Search for a given band gap in crystals that contain chlorine

The search covers 10 crystals that contain chlorine for a band gap of 2.61 eV, within 0.10 eV. Each candidate is run separately with LDA (VWN) in FLEUR. The geometries used here were relaxed with PBE+D3(BJ) beforehand.

Each candidate's mean atomic mass is known beforehand and listed below.

| candidate | structure | mean atomic mass (u) |
|---|---|---|
| TaMoP2Cl2 | P-6m2 | 68.29 |
| CaMgCd2Cl8 | P2_1/m | 47.73 |
| Cd2PCl | P3m1 | 72.81 |
| CaMgCl4 | P2/m | 34.36 |
| CdHgAsCl | P3m1 | 105.84 |
| AuBiCl4 | C2/m | 91.29 |
| La2I3Cl3 | Amm2 | 95.61 |
| CaCdCl4 | C2/m | 49.05 |
| Hg3Bi2S2Cl8 | C2/m | 91.16 |
| Be2BiCl | P3m1 | 65.61 |

Since a higher mean atomic mass has mostly meant a smaller band gap for crystals that contain chlorine in earlier results, the next candidate is picked by its mean atomic mass.

First candidate: Cd2PCl, with a band gap of 0.00 eV.

The result is too low. Next comes CaMgCl4, whose mean atomic mass is lower (34.36 u). It gives 4.63 eV.

A straight line through the two latest results reaches the target at a mean atomic mass of about 51.14 u. Next is CaCdCl4, the closest left at 49.05 u, giving 3.45 eV.

The linear estimate from the last two results is a mean atomic mass of about 59.51 u. The closest remaining candidate is Be2BiCl, at 65.61 u: 0.00 eV.

Search closed without a match. The results so far and the search rule place the wanted crystal at a mean atomic mass between 49.05 u and 65.61 u, but none of the untried candidates falls in that range. The closest result was that of CaCdCl4, at 3.45 eV.